For Ga2In4Sb3As3 (Amm2), the pressure is to be found at which the mean nearest-neighbour distance equals 2.669 Å to within 0.003 Å. The question is answered by calculations with PET-MAD-S 1.6, using UPET. No settings other than 0, 1.5, 3, 4.5 and 6 GPa were considered in the calculations.

First, a run at 0 GPa is performed, giving 2.723 Å.
The next run used 1.5 GPa, which gave 2.705 Å. This setting was chosen on the side indicated by physics, since pressure usually brings the atoms closer together and the preceding value was too high.
A straight line through the last two runs reaches the target at about 4.5 GPa. The nearest available setting is 4.5 GPa, which gives 2.679 Å.
The target is estimated at about 5.7 GPa by a straight line through the two latest runs. The nearest setting that can be used is 6 GPa, and it gives 2.670 Å.
The deviation from the target is within the tolerance. The search was therefore closed.